**Search among crystals that contain iodine for a target Debye temperature**

The question was which of 14 crystals that contain iodine has a Debye temperature of 153.42 K, within 10.00 K. We calculated the Debye temperature for one candidate at a time with r2SCAN in the unnamed plane-wave code. The mean atomic mass was already known for every candidate and is listed below.

| candidate | mean atomic mass (u) |
|---|---|
| MgZr2IN3 (P4/mmm) | 54 |
| CsSnI3 (cubic perovskite) | 126 |
| RbSnI3 (cubic perovskite) | 117 |
| CsPbI3 (cubic perovskite) | 144 |
| FePI (Pmn2_1) | 71 |
| CsRbPb2I6 (Pmn2_1) | 139 |
| RbGeI3 (cubic perovskite) | 108 |
| K4IBr2Cl (I4/mmm) | 60 |
| Ba4I2BrClF4 (I4mm) | 83 |
| KI (rock salt) | 83 |
| LaSc2S4I (P4/mmm) | 60 |
| K4I3Cl (Pm-3m) | 72 |
| K4ICl3 (Pm-3m) | 49 |
| Cs2PtI2Cl2 (Cmmm) | 112 |

Earlier results for crystals that contain iodine showed that those with a higher mean atomic mass mostly have a lower Debye temperature. This guided the choice of candidates. The first candidate was RbSnI3, and its Debye temperature came out as 129.83 K. The value was below the target. We moved to a lower mean atomic mass and took RbGeI3 (108 u), which gave 159.41 K. It was within the tolerance, so this crystal was the one sought and the search stopped.